Problem: which of 9 crystals of space group P-43m has an estimated Vickers hardness of 5.0 GPa, within 0.2 GPa? The estimated Vickers hardness is calculated with r2SCAN+rVV10 in VASP, one candidate at a time. The following table lists the volume per atom of each candidate, known from earlier calculations.

| candidate | volume per atom (Å³) |
|---|---|
| GaIn3N4 | 14.4 |
| GaIn3As4 | 26.7 |
| In4AsN3 | 18.2 |
| GaIn3P4 | 24.0 |
| SiGe7 | 22.4 |
| Si5Ge3 | 21.0 |
| Si5C3 | 12.5 |
| GaIn3Sb4 | 33.2 |
| In4AsP3 | 26.1 |

Within crystals of space group P-43m, earlier results show that candidates with a larger volume per atom mostly have a lower estimated Vickers hardness. The next candidate is chosen accordingly.

For GaIn3N4, the first candidate, the calculated estimated Vickers hardness is 9.4 GPa.

To lower the result, In4AsN3 is taken next, with a larger volume per atom of 18.2 Å³. It gives 6.0 GPa.

Fitting a straight line to the last two results gives a volume per atom of roughly 19.3 Å³. Of those left, Si5Ge3 (21.0 Å³) is nearest, and its value is 9.6 GPa.

The rule of thumb fails for Si5Ge3, whose result moved away from the target. So the volume per atom is not sufficient as a guide, and the search proceeds. Since the value exceeds the target, we move to a larger volume per atom and take GaIn3As4, whose volume per atom is 26.7 Å³. The result is 4.9 GPa.

This is the crystal that was looked for. The search took four runs.